For InSb (zinc blende), the volume per atom should be 33.065 Å³, within 0.300 Å³. Which share of Sb replaced by As gives this? PBEsol calculations in the unnamed code are used to find out. The available settings are 0, 25, 50, 75 and 100 %, and no others.

First run: 100 %. Result: 28.214 Å³. The first value was too low, and it came from an end setting. Only one direction is open. The next run uses 50 % and gives 31.345 Å³.

The last two runs give a straight line. It reaches the target at about 23 %. We run at 25 %, the nearest setting, and get 32.988 Å³. This meets the target 33.065 Å³. No further runs are needed.

For reference, the table below shows each run in turn.

```
share replaced (%)	volume per atom (Å³)
100	28.214
50	31.345
25	32.988
```